Using LAMMPS 22 Jul 2025 with Stillinger-Weber, a series of runs is made to locate the share of Te replaced by Se at which the lattice parameter c of ZnCd3Te4 (Amm2) matches 12.7697 Å to within 0.0400 Å. The available runs are restricted to 0, 25, 50, 75 and 100 %.

Run one is made at 75 % and gives 12.1523 Å. The value is too low. With only one point there is no indication of direction, so a second run follows at 25 %, giving 12.5692 Å. A straight line through the last two runs reaches the target at about 1 %. The nearest available setting is 0 %, which gives 12.7708 Å. This falls within tolerance, so the search is complete after three runs.

A summary of the runs, in the order in which they were undertaken, is given in the following table.

<table>
<tr><th>share replaced (%)</th><th>c (Å)</th></tr>
<tr><td>75</td><td>12.1523</td></tr>
<tr><td>25</td><td>12.5692</td></tr>
<tr><td>0</td><td>12.7708</td></tr>
</table>